### RhAsTe (P2_13): choosing the thickness of a film with (001) faces to reach a target surface energy

The target is a surface energy of 1.060 J/m² for RhAsTe (P2_13), with a tolerance of 0.003 J/m². We vary the thickness of a film with (001) faces and calculate each setting with PBEsol in the unnamed code. Keep in mind that calculations can be run only at 6.2, 9.2, 12.3 and 15.4 Å, so the answer has to be one of these settings.

The first run, at 6.2 Å, gives 0.978 J/m². Because the first run already sat at the end of the range and came out too low, every remaining setting lies on one side of it. We therefore continued with 9.2 Å and obtained 1.042 J/m². We moved in the right direction, but not far enough. The next run is at 12.3 Å, further on, and gives 1.053 J/m². The last step went the right way but not far enough, so we go on to 15.4 Å. It gives 1.060 J/m². This is within the tolerance, so the search ends here.